The question here is which of 9 crystals of two elements has a Debye temperature of 530 K, within 10 K. The Debye temperature was calculated with PBEsol in VASP, for one candidate at a time.

From earlier calculations, the mean nearest-neighbour distance of each candidate is known. We list these values here.

\begin{tabular}{lrr}
\hline
candidate & structure & mean nearest-neighbour distance (Å) \\
\hline
Pt2Si & P-62m & 2.420 \\
NiSe & rock salt & 2.451 \\
Ni7Cu & Fm-3m & 2.456 \\
TaO & Pm-3m & 2.097 \\
Rb3As & P6\_3/mmc & 3.495 \\
NiH & rock salt & 1.835 \\
ScS & rock salt & 2.577 \\
Si3Sn & Fmm2 & 2.415 \\
NbMo3 & Cmmm & 2.702 \\
\hline
\end{tabular}

The choice is guided by earlier results for crystals of two elements: those with a larger mean nearest-neighbour distance mostly have a lower Debye temperature.

A first calculation for Ni7Cu gives 487 K. The result falls short of the target, which points to a crystal with a smaller mean nearest-neighbour distance. For Si3Sn, with 2.415 Å, the value is 369 K. The result for Si3Sn moved away from the target, against the rule of thumb, so the mean nearest-neighbour distance is not all that matters here. The search continues nonetheless. Since the result is too low, we moved to a smaller mean nearest-neighbour distance and calculated NiH (1.835 Å), obtaining 569 K. A straight line through the last two results puts the target at a mean nearest-neighbour distance of about 1.948 Å. Of the candidates left, TaO comes nearest (2.097 Å), and it gives 528 K. This crystal is the one we were looking for, and the search ends here.